## Searching crystals that contain oxygen for a target effective electron mass

This search looks among 12 crystals that contain oxygen for one whose effective electron mass equals 0.51 mₑ, within 0.01 mₑ. Candidates are calculated one after the other with SCAN in VASP 6.6.1. Before these calculations, the structures had been relaxed with a different method, PBEsol. Earlier calculations provide the band gap for every candidate, as shown in the following table.

| candidate | band gap (eV) |
|---|---|
| HfTiSnPbO6 (F-43m) | 2.5 |
| CaSnO2 (Pmma) | 1.0 |
| LuGa2InO6 (P-3m1) | 2.4 |
| NaPH4O5 (P2_1/m) | 6.0 |
| Li2NbSbO6 (P4/mmm) | 1.7 |
| NaSr2IO6 (Fm-3m) | 3.2 |
| LuAlGa2O6 (Cm) | 3.8 |
| Mg2SnO4 (P-3m1) | 2.5 |
| NaSr2BrO6 (Fm-3m) | 1.5 |
| MoTe3O12 (Im-3m) | 0.8 |
| SrGeCO (P3m1) | 1.1 |
| Sc2AlInO6 (R3) | 4.2 |

For crystals that contain oxygen, earlier results indicate that the effective electron mass is mostly larger where the band gap is larger. The search uses this to decide which candidate to try.

The first crystal to be calculated is SrGeCO, and the result is 0.15 mₑ.

Because the value is too low, the search turns to Sc2AlInO6, which has a larger band gap (4.2 eV). The calculation gives 0.49 mₑ.

The last result falls short of the target, so NaPH4O5 is calculated next, with a larger band gap of 6.0 eV. It gives 0.51 mₑ.

The search is complete after three runs, because this crystal matches the target within the tolerance.